Our task is to find the biaxial strain in the (001) plane that brings the density of ZrHfVN3 (Imm2) to 9.490 g/cm³, within 0.020 g/cm³. Each trial is a calculation with PBEsol, run in VASP 6.6.1. Only a fixed set of settings can be run: -2, -1, 0, +1 and +2 %.

The search begins at 0 %, and this run gives 9.363 g/cm³. Here the result is too low. Since stretching a crystal usually lowers its density, we can tell where to look rather than guess. The next run uses −1 %, and it yields 9.476 g/cm³. The result lies within the tolerance, so no further runs are needed.